Problem: which of 13 crystals of space group Fd-3m that contain oxygen has a minimum direct gap of 2.401 eV, within 0.100 eV? The minimum direct gap is calculated for one candidate at a time with PBEsol in VASP.

For each candidate, the formation energy from earlier calculations is listed here.

```
candidate,formation energy (eV/atom)
Sn2Sb2O7,-1.480
NaTaO3,-2.630
Al2Si2O7,-2.752
Y2Zr2O7,-3.594
Y2Hf2O7,-3.683
Ta2Cd2O7,-2.307
CsAlO2,-2.611
Pb2Bi2O7,-1.117
Nb2Cd2O7,-2.195
AgNbO3,-1.717
Sc2Hf2O7,-3.454
La2Hf2O7,-3.697
Sc2Si2O7,-3.260
```

To guide the choice, we use a trend from earlier results for crystals of space group Fd-3m that contain oxygen: those with a higher formation energy mostly have a smaller minimum direct gap.

A first calculation on NaTaO3 returns 3.095 eV.

To bring the value down, Nb2Cd2O7 is calculated (formation energy -2.195 eV/atom, higher): 2.326 eV.

This is the crystal we were looking for, so the search ends.